Calculations with PBE+D4 in CP2K serve to find the biaxial strain in the (0001) plane at which the Fermi velocity of GaInAs2 (R-3m) equals 7.947 ×10⁵ m/s within 0.010 ×10⁵ m/s. Runs could be performed at -1.6, -0.8, 0, +0.8 and +1.6 % and at no other settings.

Starting at -1.6 %, the result is 7.731 ×10⁵ m/s. The value from the first run, made at an extreme setting, lies below the target. With the search thus confined to one side, 0 % follows and gives 7.795 ×10⁵ m/s. The step moved toward the target without reaching it. Going further, to +0.8 %, gives 7.811 ×10⁵ m/s. Continuing in the same direction, the run at +1.6 % gives 7.942 ×10⁵ m/s. The search thus ends after four runs, the target of 7.947 ×10⁵ m/s being met within the tolerance.

In order of execution, the runs are as follows.

```
strain (%)  mean Fermi velocity (×10⁵ m/s)
-1.6                                 7.731
0                                    7.795
0.8                                  7.811
1.6                                  7.942
```